The aim was to identify the biaxial strain in the (001) plane at which Fe9Pd2Pt (P4/mmm) has an in-plane stress of 0.29 GPa, within 0.02 GPa. To this end, EAM calculations were carried out with LAMMPS. No runs are possible at settings other than -1, -0.5, +0.5 and +1 %.

The first calculation, performed at -1 %, yielded -0.95 GPa. The value obtained so far was too low. Since more stretching needs more tensile stress, the search moved to -0.5 %, which gave -0.42 GPa. From a straight line through the two most recent points, the target is expected at about +0.17 %. The run at +0.5 %, the nearest available setting, yielded 0.29 GPa. Agreement within the tolerance was thereby reached after three runs, and the search was ended.